**Finding the right pressure for a chosen volume per atom in Si3GeC4 (P3m1)**

The goal is a volume per atom of 10.2 Å³ for Si3GeC4 (P3m1), give or take 0.1 Å³. The question is what pressure gets there. We use PBE calculations in VASP 6.6.1 to find out. Runs were possible at a fixed set of settings only. These were 0, 5, 10 and 20 GPa.

A first calculation at 0 GPa gives 11.2 Å³.

It is known that pressure lowers the volume per atom. With the value too high, the search turns to 10 GPa. The result there is 10.7 Å³.

Fitting a straight line to the last two runs gives about 20.0 GPa. So the next run is at 20 GPa. It gives 10.2 Å³.

That is within the tolerance, and the search ends.